The mean nearest-neighbour distance of ReMoS6 (P4/m) is to be brought to 2.186 Å (tolerance 0.003 Å) by varying the pressure. Each run uses SevenNet-l3i5 in SevenNet 0.13.0. Settings that can be run are limited to 0, 2, 4, 6 and 8 GPa.

First run at 0 GPa: 2.226 Å. The value is too high. Pressure usually brings the atoms closer together, so the search moves to 2 GPa, which gives 2.212 Å. The last two runs, joined by a straight line, put the target near 5.7 GPa. At 6 GPa, the nearest setting, the result is 2.186 Å. The target was 2.186 Å, and this result is within tolerance. Done.